Calculations with PBE in the unnamed plane-wave code are carried out at several settings of biaxial strain in the (0001) plane in order to determine where the density of LuYSe2F2 (R-3m) reaches 6.219 g/cm³, within 0.010 g/cm³. Calculations are available only at the following settings: -1.6, -0.8, 0, +0.8 and +1.6 %.

A first calculation is carried out at 0 %. It gives 6.067 g/cm³. The present value is too low. As stretching a crystal usually lowers its density, the appropriate next setting is −0.8 %. The calculation at this setting gives 6.143 g/cm³.

Fitting a straight line to the two most recent runs gives an estimate of about −1.60 %. The nearest setting that can be used is −1.6 %, where the result is 6.221 g/cm³. The result matches the target within the tolerance, and the workflow stops after three runs.